## Finding the thickness of a film with (100) faces that gives SrAlGaSe4 (P4/nbm) the wanted band gap

The question addressed here is at which thickness of a film with (100) faces the band gap of SrAlGaSe4 (P4/nbm) reaches 2.548 eV, within 0.020 eV, and calculations with the unnamed code at the r2SCAN level are used to answer it. In practice this question can only be addressed at 3.8, 7.7, 11.5 and 15.3 Å, since these are the only settings at which runs are possible.

Starting at 7.7 Å, one obtains 2.886 eV.

This value is too high, and since a single run cannot show which direction to take, a second run is made at 15.3 Å, giving 2.482 eV.

Because the target falls between what was found at 7.7 Å and at 15.3 Å, the search continues at 11.5 Å, between the two, and obtains 2.547 eV.

As this result falls within the tolerance around the target of 2.548 eV, the search stopped at this point.

For reference, the table below lists every run discussed so far, arranged in the sequence in which it was performed.

```
thickness (Å)  band gap (eV)
7.7                    2.886
15.3                   2.482
11.5                   2.547
```